# A wanted maximum gap near the Fermi level among nickel-doped crystals

One candidate at a time, r2SCAN+rVV10 calculations in the unnamed plane-wave code give the maximum gap near the Fermi level of 12 nickel-doped crystals until one reaches 1.0 eV, within 0.1 eV.

The distance to the site's neighbours of every candidate is known from earlier calculations and listed below.

| candidate | crystal structure | defect | mean distance to neighbours (Å) |
|---|---|---|---|
| Sb2S3 | Pnma | Ni-doped, cell of 40 atoms | 2.307 |
| GaN | zinc blende | Ni-doped, cell of 32 atoms | 1.938 |
| LiNbO3 | R-3 | Ni-doped, cell of 40 atoms | 2.106 |
| HgSe | P3_221 | Ni-doped, cell of 24 atoms | 2.349 |
| Al2O3 | R-3c | Ni-doped, cell of 70 atoms | 1.978 |
| CdSiP2 | I-42d | Ni-doped, cell of 32 atoms | 2.175 |
| Ba2CuO2F | R-3m | Ni-doped, cell of 42 atoms | 1.754 |
| CdGeP2 | I-42d | Ni-doped, cell of 32 atoms | 2.194 |
| SiN2 | Pa-3 | Ni-doped, cell of 48 atoms | 1.921 |
| SnS2 | CdI2 type | Ni-doped, cell of 27 atoms | 2.325 |
| HfSe2 | CdI2 type | Ni-doped, cell of 54 atoms | 2.474 |
| CuPN2 | I-42d | Ni-doped, cell of 64 atoms | 2.067 |

Among nickel-doped crystals, those with a larger distance to the site's neighbours mostly have a smaller maximum gap near the Fermi level, according to earlier results. The choice follows that. A first run on Ni-doped HfSe2 returns a maximum gap near the Fermi level of 0.3 eV. Too low. A crystal with a smaller distance to the site's neighbours comes next: Ni-doped HgSe, at 2.349 Å. It gives 0.2 eV. Against the tendency, Ni-doped HgSe landed further from the target. Clearly distance to the site's neighbours alone does not decide. To bring the value up, the next candidate has a smaller distance to the site's neighbours: Ni-doped CdSiP2 (2.175 Å). It returns 0.9 eV. That matches 1.0 eV within the tolerance, so this is the crystal.